## Biaxial strain in the (010) plane required for a target strain normal to the plane in Ni2SiGe (Pmn2_1)

The aim was a strain normal to the plane of -2.48 % for Ni2SiGe (Pmn2_1), with a tolerance of 0.20 %, reached by varying the biaxial strain in the (010) plane. All runs were done in UPET at the PET-OMat-S level. Runs were available for -2, -1, +1 and +2 %, and only for these.

The first run, at +1 %, gave -1.28 %. The result up to this point was too high, and a crystal that is stretched in a plane usually gets thinner across it. The search accordingly moved to +2 %, where the value was -2.40 %. With this the target of -2.48 % was met within the tolerance, and the search stopped.